We want to find the strain along [11-20] under uniaxial stress at which InSe (P-6m2) has a band gap of 1.219 eV, allowing a tolerance of 0.006 eV. The calculations use HSE06+D3 in VASP 6.6.1. We were able to run the calculations at 0, +0.5, +1 and +1.5 %, and at no other settings.

We begin at +1 %, which yields 1.142 eV. The value is below the target. Since one run alone does not indicate the direction, we try +1.5 %, which gives 1.104 eV.

From a straight line through the latest two values, the target falls at roughly -0.01 %. Running the nearest setting, 0 %, gives 1.219 eV. The result is close enough to the target of 1.219 eV, and the search stops after three runs.